For Ni2SnBi (P-6m2), the pressure that brings the lattice parameter c to 15.151 Å within 0.030 Å was sought through calculations with r2SCAN in the unnamed code. The settings available for the runs are limited to 0, 4, 8 and 16 GPa.

The first run, at 0 GPa, gave 15.474 Å. Because pressure usually shortens the lattice parameters, a value that is too high indicates on which side the next setting should lie. Accordingly, 4 GPa was tried, with a result of 15.297 Å.

A straight line through the last two runs reaches the target at about 7.3 GPa. The nearest available setting, 8 GPa, gave 15.152 Å. As this falls within the tolerance, no further settings were examined.